Which of the 11 crystals of space group Pm-3m has a Debye temperature of 290.73 K? A result within 20.00 K is accepted, and the Debye temperature is obtained for each candidate separately from PET-OMAD-S calculations in UPET.

The table below lists the mean nearest-neighbour distance of the candidates, taken from earlier calculations.

```
candidate  mean nearest-neighbour distance (Å)
LiNi3H4                                  1.827
Zr4C3N                                   2.319
K4Cl3F                                   3.044
Sc3GaGe                                  2.683
K3NaH4                                   2.723
Ti4C3N                                   2.134
TiTa3C4                                  2.203
Ca4SeS3                                  2.846
La3PbS4                                  2.918
Na4H3I                                   2.818
Hf4C3N                                   2.290
```

For crystals of space group Pm-3m, earlier results indicate that the Debye temperature is mostly lower where the mean nearest-neighbour distance is larger. This trend is used in choosing the next candidate. For K3NaH4, taken first, the Debye temperature comes out as 338.39 K. This is too high, so a crystal with a larger mean nearest-neighbour distance is taken next: Na4H3I, whose mean nearest-neighbour distance is 2.818 Å. It gives 278.10 K. This crystal is therefore the one sought, and the search is ended.